How to search crystals of space group Pm for a target bulk modulus

Which of these 9 crystals of space group Pm has a bulk modulus of 58.0 GPa, to within 1.0 GPa? To find out, we calculate the bulk modulus for one candidate at a time, using PBE+D3(BJ) in VASP.

The following table gives one value per candidate: its formation energy, as found in earlier calculations.

| candidate | formation energy (eV/atom) |
|---|---|
| GaInSe2 | -0.493 |
| ZrHfSe3S | -1.421 |
| W2Mo2SeS7 | -0.933 |
| In4Se3S | -0.502 |
| GaIn3Se4 | -0.485 |
| NbInP2Br2 | -0.387 |
| W3MoTe2S6 | -0.721 |
| GaIn3Te4 | -0.267 |
| Ga4Te2SeS | -0.447 |

Let us use what is already known about crystals of space group Pm. For these crystals, earlier results show that a higher formation energy mostly comes with a lower bulk modulus, and this helps us decide which candidate to try. We begin the search with GaIn3Te4. The result is 24.5 GPa. Too low, so next comes W2Mo2SeS7 with a lower formation energy of -0.933 eV/atom, giving 62.5 GPa. A straight line through the last two results puts the target at a formation energy of about -0.854 eV/atom. Of the candidates left, W3MoTe2S6 comes nearest, with -0.721 eV/atom, and it gives 57.7 GPa. That is within the tolerance, which means we have found the crystal we wanted.